### A search among crystals that contain chlorine for a chosen Debye temperature

Which of 10 crystals that contain chlorine has a Debye temperature of 210.2 K, within 7.0 K? We calculate the Debye temperature with PET-MAD-S 1.6 in UPET 0.3.1, one candidate at a time. For each candidate, the volume per atom is available from earlier calculations:

| candidate | structure | volume per atom (Å³) |
|---|---|---|
| Tl2BrCl | P4/mmm | 30.2 |
| Cs2YAgCl6 | P4/mmm | 32.0 |
| ThNCl | P4/nmm | 19.5 |
| RbKTiCl6 | F-43m | 27.1 |
| Cs2LaAgCl6 | Fm-3m | 33.1 |
| Sr2Pb2Bi3Cl3 | Cm | 34.1 |
| CsNaCl2 | Cmcm | 30.7 |
| CaClF | P4/nmm | 17.2 |
| Cs2TiWCl6 | P-3m1 | 26.6 |
| CsKICl | R3m | 43.0 |

Earlier results for crystals that contain chlorine show that those with a larger volume per atom mostly have a lower Debye temperature, and we use this to guide the choice. The search begins with Sr2Pb2Bi3Cl3, for which the Debye temperature is 117.3 K. The result lies below the target, so we pick Cs2TiWCl6, whose volume per atom of 26.6 Å³ is smaller. Its result is 197.4 K. Since the result is below the target, the next candidate should have a smaller volume per atom. We choose ThNCl (19.5 Å³), which gives 292.2 K. The outcome of this search is negative. Based on the results in hand and on the rule that steered the choice of candidates, we expected the right crystal to have a volume per atom somewhere between 19.5 Å³ and 26.6 Å³. The remaining candidates all lie outside that range, so no further run was set up. Of the crystals computed, Cs2TiWCl6 gave the nearest value, 197.4 K.